Among 12 point defects in crystals that contain arsenic, a crystal is sought whose change in volume per atom is 2.357 %, within 0.100 %. Each candidate is calculated in turn with GFN1-xTB, using tblite. Earlier calculations give the distance to the site's neighbours of each candidate, listed below.

| candidate | crystal structure | defect | mean distance to neighbours (Å) |
|---|---|---|---|
| Al4Ga2As3P3 | Pm | Te-doped, cell of 24 atoms | 2.6826 |
| Ga4SbAsP2 | R3m | Se-doped, cell of 32 atoms | 2.5846 |
| Al4Ga3As7 | R3m | Zn-doped, cell of 42 atoms | 2.5326 |
| Ga6SbAs2P3 | P3m1 | S-doped, cell of 36 atoms | 2.5405 |
| AlGa6As5P2 | R3m | 25% Se | 2.6305 |
| Al3In3AsP5 | P3m1 | Sn-doped, cell of 48 atoms | 2.5786 |
| Al4As3P | Amm2 | Te-doped, cell of 32 atoms | 2.6165 |
| AlGaInAs3 | P3m1 | Si-doped, cell of 24 atoms | 2.3187 |
| Al3In2As3P2 | R3m | Te-doped, cell of 30 atoms | 2.6147 |
| In4As3P | P-42m | Se-doped, +1.6% biaxial strain in the (001) plane, cell of 32 atoms | 2.7014 |
| Al4Ga2As5P | P3m1 | Te-doped, cell of 36 atoms | 2.6372 |
| Al4BAs5 | R3m | Zn-doped, cell of 30 atoms | 2.4941 |

Previous calculations on point defects in crystals that contain arsenic show a tendency for the change in volume per atom to be larger when the distance to the site's neighbours is larger, and this informs the selection.

1. The search begins with Te-doped Al4Ga2As3P3. Its change in volume per atom is calculated as 4.148 %.
2. This is too high, so a crystal with a smaller distance to the site's neighbours is taken next: Sn-doped Al3In3AsP5, whose distance to the site's neighbours is 2.5786 Å. It gives -0.361 %.
3. The last two results, joined by a straight line, point to a distance to the site's neighbours near 2.6413 Å. The closest remaining candidate, Te-doped Al4Ga2As5P (2.6372 Å), gives 2.757 %.
4. From a straight line through the last two points, a distance to the site's neighbours of about 2.6297 Å is expected to meet the target. AlGa6As5P2 with 25% Se comes closest at 2.6305 Å and gives 2.366 %.

This lies within the tolerance of the target, and the crystal is the one looked for. The search ends after four runs.